Among 14 crystals that contain molybdenum, we want one with a formation energy of −2.432 eV/atom, give or take 0.100 eV/atom. The calculations use PBEsol in VASP and treat one candidate per run. The following table gives the known mean atomic mass of each candidate.

```
candidate    structure  mean atomic mass (u)
TiNbCo8Mo2        P3m1                  67.0
MoSn             P2_13                 107.3
Li4CrMoO8         Amm2                  21.7
PdMoS4            Imma                  55.1
YInMoGeS8        I-4m2                  52.4
NbMo4             R-3m                  95.3
Ru3Mo3SiGe2        P-6                  84.9
K2TiMoO6        P4/mmm                  31.8
ZrCuMoO6        P4_2nm                  38.5
WMoSi4            C2/m                  65.4
ZrTi3MoN5          R3m                  40.1
ZrMoTe8           P422                 120.8
ZrMoO5              Pm                  38.2
ReMo4             C2/m                 114.0
```

For crystals that contain molybdenum, earlier results suggest that the formation energy is mostly higher when the mean atomic mass is higher. The choice of candidates follows this trend.

For the first candidate, WMoSi4, the calculation gives −0.526 eV/atom. The result is above the target. We move to a crystal with a lower mean atomic mass, K2TiMoO6 at 31.8 u, and obtain −2.375 eV/atom. That settles it after two runs: this crystal is the one we were looking for.